Searching among crystals that contain barium for a wanted effective hole mass

The question here was which of the 9 crystals that contain barium reaches an effective hole mass of 0.884 mₑ to within 0.040 mₑ. I used PBEsol in the unnamed plane-wave code and calculated the candidates one after the other.

From earlier calculations, I already knew the minimum direct gap of each candidate. These values are listed here:

| candidate | structure | minimum direct gap (eV) |
|---|---|---|
| Ba3Hf2PbO9 | P4/mmm | 1.3 |
| BaTi2PbO6 | Fm-3m | 1.9 |
| BaSrCa2Sb2O | I4mm | 0.5 |
| BaSrMg4Sb4 | P2/m | 0.8 |
| Ba2ZrGeO6 | Amm2 | 2.5 |
| Ba3Hf2SnO9 | P4/mmm | 2.9 |
| BaSnS2 | P2_1/c | 1.7 |
| Ba2SiGeN4 | I-4 | 2.6 |
| BaSrTi2O6 | Fm-3m | 1.8 |

My choice was guided by a trend in earlier results for crystals that contain barium: those with a larger minimum direct gap mostly also have a larger effective hole mass.

1. The search started with Ba2ZrGeO6, whose effective hole mass turned out to be 1.451 mₑ.
2. Since the result was above the target, I moved to a smaller minimum direct gap and tried BaSnS2 (1.7 eV), which gave 0.401 mₑ.
3. I drew a straight line through my last two results, which reaches the target at a minimum direct gap of roughly 2.1 eV. I therefore chose BaTi2PbO6, whose minimum direct gap is 1.9 eV, and got 0.861 mₑ.

I reached the target with BaTi2PbO6 at 0.861 mₑ, after three runs.